The aim is to find which of 12 crystals of space group Imm2 has a band gap of 2.92 eV, to within 0.20 eV. The band gap is calculated with HSE06 in VASP, one candidate at a time.

Previous calculations give the formation energy for each of the candidates. These values are set out in the table that follows.

```
candidate   formation energy (eV/atom)
CaHf2PbO6                      −3.0888
Ba3SrNi4O8                     −2.0718
Li2SiTe3                       −0.6120
Zn4CdTe4Se                     −0.6437
Al2BP3                         −0.4767
Al2Ga3As5                      −0.5379
AlGaTeS2                       −0.8384
BaHf2PbO6                      −3.1081
SrHf2PbO6                      −3.1045
Ga3In2As5                      −0.4146
Li2GeTe3                       −0.5969
Zn3Hg2Se5                      −0.6336
```

In earlier results for crystals of space group Imm2, a smaller band gap was mostly found where the formation energy was higher. This relation, limited to crystals of space group Imm2, is used to select candidates.

The first calculation, for BaHf2PbO6, yields 4.90 eV. The value is too high. A crystal with a higher formation energy is taken next, Ba3SrNi4O8 (−2.0718 eV/atom), and gives 3.08 eV. Ba3SrNi4O8 meets the target with 3.08 eV.